This section searches 9 crystals of space group P4/mbm for one with a density of 5.6 g/cm³, to within 0.2 g/cm³. Candidates are calculated one at a time with PBE in VASP.

The following table gives the mean atomic mass of each candidate, which is known beforehand.

```
candidate  mean atomic mass (u)
Si2Sb                        59
Ga2PdS2                      62
CaLiF3                       21
CuH2                         22
Al2C3                        18
Al2Pt                        83
Na3Cl2                       28
Ca2P3                        35
HfBr2F2                      75
```

The choice was guided by a trend seen in earlier results for crystals of space group P4/mbm, namely that a higher mean atomic mass mostly comes with a higher density.

1. The search begins with Na3Cl2, for which the calculation gives 1.8 g/cm³.
2. The value falls short of the target, and the search therefore moves to a higher mean atomic mass. For HfBr2F2, with a mean atomic mass of 75 u, the result is 7.1 g/cm³.
3. The last two results define a straight line that reaches the target at a mean atomic mass of about 62 u. Of the candidates not yet calculated, Ga2PdS2 (62 u) is closest, and its result is 5.5 g/cm³.

Since this lies within the tolerance, the crystal in question is the one sought, and the search stops after three runs.